For MgCdSeS (P3m1), the lattice parameter a depends on pressure. Which value gives 4.10 Å, within 0.01 Å? PBEsol calculations in VASP 6.6.1 decide. We may pick from 0, 1.5, 3 and 6 GPa. No other setting can be run.

The search begins at 0 GPa, with a result of 4.17 Å.

We know that pressure usually shortens the lattice parameters. The current value is too high. This points to 3 GPa as the next setting. The result is 4.11 Å. This is close enough to 4.10 Å. The answer is 3 GPa, with 4.11 Å, after two runs.